Which of 8 crystals of space group I-4 has a minimum direct gap of 4.0 eV, to within 0.1 eV? To find out, the minimum direct gap is calculated for one candidate at a time with PBE0@PBE in GPAW. The crystal structures had already been relaxed with r2SCAN before these calculations were made. The candidates and their known values of mean atomic mass are these:

| candidate | mean atomic mass (u) |
|---|---|
| Na2HgI4 | 108 |
| Ga2HgS4 | 67 |
| AlPS4 | 31 |
| Al2GaInN4 | 37 |
| Ga2HgTe4 | 121 |
| Ga2HgSe4 | 94 |
| Ag2HgI4 | 132 |
| InPS4 | 46 |

For crystals of space group I-4, past results indicate that the mean atomic mass and the minimum direct gap tend to move in opposite directions. A higher mean atomic mass therefore points to a smaller minimum direct gap, which informs the next choice. For Ga2HgTe4, the first crystal calculated, the minimum direct gap is 2.0 eV. To bring the value up, the next choice has a lower mean atomic mass: Al2GaInN4, at 37 u, giving 3.9 eV. This crystal is the one the search set out to find.